Selecting a crystal with a target change in volume per atom from cerium-doped crystals

From 8 cerium-doped crystals, a crystal with a change in volume per atom of 1.22 %, within 0.20 %, was sought. Each candidate was calculated individually with r2SCAN in VASP 6.6.1.

Values of the distance to the site's neighbours from earlier calculations are given for all candidates in the table that follows.

\begin{tabular}{lrrr}
\hline
candidate & crystal structure & defect & mean distance to neighbours (Å) \\
\hline
LaSn3 & Cu3Au type & Ce-doped, cell of 32 atoms & 3.35 \\
W & bcc & Ce-doped, cell of 32 atoms & 2.78 \\
Si3N4 & Fd-3m & Ce-doped, cell of 28 atoms & 2.19 \\
Si5GeN8 & Cc & Ce-doped, cell of 28 atoms & 2.17 \\
Ge3As4 & I-43d & Ce-doped, cell of 28 atoms & 2.88 \\
Al2O3 & R-3c & Ce-doped, cell of 40 atoms & 2.31 \\
HfO2 & P4\_2/nmc & Ce-doped, cell of 24 atoms & 2.25 \\
Sn3N4 & Fd-3m & Ce-doped, cell of 28 atoms & 2.32 \\
\hline
\end{tabular}

Earlier results for cerium-doped crystals showed that those with a larger distance to the site's neighbours mostly had a smaller change in volume per atom. This guided the choice of candidates. For Ce-doped Si5GeN8, the first crystal calculated, the result was 5.11 %. As the last result was too high, the search moved to a larger distance to the site's neighbours and took Ce-doped W (2.78 Å), giving 1.21 %. This crystal was therefore the one sought, and the search ended.